**A target effective hole mass among crystals that contain magnesium**

This section looks for a crystal among 13 crystals that contain magnesium whose effective hole mass is 0.72 mₑ, within 0.04 mₑ. Candidates are calculated one after another with GLLB-SC in GPAW. Before these calculations, the crystal structures had been relaxed with PBEsol. For each candidate, the band gap is already known from earlier calculations:

```
candidate    structure  band gap (eV)
Mg3Se2S         Cmc2_1           5.35
MgZn2O3          I-4m2           3.47
MgZnHgS3          P3m1           2.12
Mg2SiSnN4          I-4           3.98
Mg6P3Br2Cl         R32           3.05
Mg3PbTe2Se2         Cm           3.03
Mg3Zn2CdTe6         Cm           2.35
MgCO3             R-3c           8.51
MgO          rock salt           8.28
MgCd3TeSe3        P3m1           1.60
Mg3Zn2CdTe6       P31m           2.30
MgBeSe2           P3m1           4.60
MgScSe2I         I-4m2           3.70
```

For crystals that contain magnesium, earlier results suggest that the effective hole mass is mostly larger where the band gap is larger. Candidates are chosen with this in mind.

A first calculation for MgZn2O3 yields an effective hole mass of 0.89 mₑ.

Too high. The search turns to Mg3PbTe2Se2, whose band gap of 3.03 eV is smaller, and finds 0.73 mₑ.

This crystal is the one that was looked for, found after two runs.